Finding the pressure that gives TaVO5 (P2_1/m) the wanted density

I need the pressure at which TaVO5 (P2_1/m) has a density of 5.735 g/cm³, with a tolerance of 0.010 g/cm³. To find it I ran r2SCAN calculations in VASP at several settings. The settings open to me are 0, 1.5, 3, 4.5 and 6 GPa. Nothing in between can be run.

Starting point: 6 GPa, with a result of 5.924 g/cm³. Status: the value is too high. From physics, pressure raises the density. I therefore ran 3 GPa next, which returned 5.833 g/cm³.

The straight line through the last two results meets the target at about -0.2 GPa. At 0 GPa, the closest setting, the result is 5.731 g/cm³. This is close enough to the target of 5.735 g/cm³, and the search ends after three runs.